On the pressure required for a given mean nearest-neighbour distance in Ti (bcc)

This page records a search for the pressure that brings the mean nearest-neighbour distance of Ti (bcc) to 2.762 Å (tolerance 0.007 Å), using PBE as implemented in Quantum ESPRESSO 7.5. The setting may take the values 0, 5, 10 and 20 GPa and no others.

Starting at 0 GPa, the calculation returns 2.819 Å. The result up to this point is too high. Given that pressure usually brings the atoms closer together, the setting 5 GPa is taken next, and it gives 2.778 Å.

Continuing beyond the last setting to 10 GPa gives 2.743 Å, as the previous step had not gone far enough. The target of 2.762 Å lies between the results for 5 GPa and 10 GPa, which are neighbouring settings, but neither result falls within the tolerance. The closer of the two is 5 GPa, with 2.778 Å. Linear interpolation between the two results places the target at about 7.3 GPa.

The table below lists each run described above, in the sequence in which it was performed.

| pressure (GPa) | mean nearest-neighbour distance (Å) |
|---|---|
| 0 | 2.819 |
| 5 | 2.778 |
| 10 | 2.743 |